Which share of N replaced by C gives ZrN (rock salt) the wanted lattice parameter a

Calculations with PBEsol in VASP determine at which share of N replaced by C the lattice parameter a of ZrN (rock salt) reaches 4.5837 Å, to within 0.0060 Å. Calculations are available only at 0, 25, 50, 75 and 100 %.

Starting at 0 %, the value is 4.5543 Å. The opening run, at an extreme setting, gave too low a value. That leaves settings on a single side. Next is 25 %, with a result of 4.5839 Å. This is within the tolerance, so the search ends. By interpolation, the setting for exactly 4.5837 Å is about 24.8 %.